The question for ZnSiN2 (R3m) is at which biaxial strain in the (0001) plane its elastic constant C12 reaches 152 GPa, within 2 GPa. We answer it with PBEsol calculations in Quantum ESPRESSO 7.5. Only the settings -4.5, -3, -1.5 and 0 % are available for runs.

Our first calculation was done at 0 %. It gives 124 GPa. The first run already used the setting at the end of the range, and its value came out too low. Only settings on one side remain, so the next run used -1.5 %, which gave 137 GPa.

Taking a straight line through the last two runs, we expect the target near -3.2 %. The run at -3 %, the nearest setting available, gives 151 GPa. This lies close enough to the target value of 152 GPa, so no further runs are needed.